At which biaxial strain in the (0001) plane does the minimum direct gap of BN (P6_3/mmc) come to 4.85 eV, within 0.01 eV? The question is addressed by calculations with rev-vdW-DF2, carried out in Quantum ESPRESSO 7.5. Runs can be carried out at -3, -2, -1 and 0 %, and at no other settings.

A first calculation is made at 0 % and gives 4.60 eV. Because the opening run at the extreme end of the range already produced a value below the target, the search could move in one direction only. At -2 % the result was 4.76 eV. According to a linear estimate from the last two runs, the target lies at about -3.1 %. A run at the nearest available setting, -3 %, gives 4.85 eV. This lies within the tolerance, and the search ends.